Target in-plane stress for Mo2TeSeS2 (P3m1) through adjustment of the biaxial strain in the (0001) plane

For Mo2TeSeS2 (P3m1), we search for the biaxial strain in the (0001) plane that brings the in-plane stress to 2.9 GPa within 0.6 GPa. Each run is a PBE+D3(BJ) calculation in VASP. For this question the available settings are -2.4, -1.2, +1.2 and +2.4 %. Intermediate values cannot be run.

Our starting point is -2.4 %, which gives -6.1 GPa. The result so far is too low, and more stretching needs more tensile stress. On that basis the search continues with -1.2 %, which returns -2.8 GPa.

A straight line through the last two runs reaches the target at about +0.9 %. The nearest available setting is +1.2 %, which gives 2.8 GPa. That is close enough to the target of 2.9 GPa, and the search stops after three runs.

All runs from this section are summarised below, listed in the order in which they were done.

| strain (%) | in-plane stress (GPa) |
|---|---|
| -2.4 | -6.1 |
| -1.2 | -2.8 |
| 1.2 | 2.8 |